We search 12 films that contain molybdenum for a density of states near the Fermi level of 0.223 states/eV per atom, allowing 0.020 states/eV per atom. The candidates are calculated one after another with r2SCAN, using VASP 6.6.1. The table below lists the mean nearest-neighbour distance of every candidate, taken from earlier calculations.

| candidate | crystal structure | film | mean nearest-neighbour distance (Å) |
|---|---|---|---|
| W6Mo(110) | C2/m | 8.7 Å | 2.63 |
| MoB(001) | Cmcm | 10.7 Å | 2.05 |
| Al4RuMo(100) | Cmmm | 9.0 Å | 2.60 |
| RuMoSi(110) | half-Heusler | 4.1 Å | 2.37 |
| WMoC2(11-20) | P-6m2 | 8.7 Å | 2.13 |
| MoAsP(010) | Cmc2_1 | 22.9 Å | 2.36 |
| HfMoN2(11-20) | P-6m2 | 5.4 Å | 2.10 |
| NbWMo(010) | Fmm2 | 4.5 Å | 2.61 |
| Ta2W2Mo3(110) | C2/m | 8.7 Å | 2.64 |
| W5Mo(100) | C2/m | 18.9 Å | 2.70 |
| W2MoSi6(100) | Fmmm | 6.8 Å | 2.54 |
| HfNb2MoC4(010) | C2/m | 4.7 Å | 2.13 |

For films that contain molybdenum, earlier results show that mean nearest-neighbour distance and density of states near the Fermi level mostly rise together: a larger mean nearest-neighbour distance usually means a higher density of states near the Fermi level. The choice follows from this. First, RuMoSi(110) is calculated. The result is 0.717 states/eV per atom. Since the value is too high, we choose HfMoN2(11-20), whose mean nearest-neighbour distance is smaller, at 2.10 Å. Its result is 0.234 states/eV per atom. Its value matches the target of 0.223 states/eV per atom within the tolerance, and the search stops after two runs.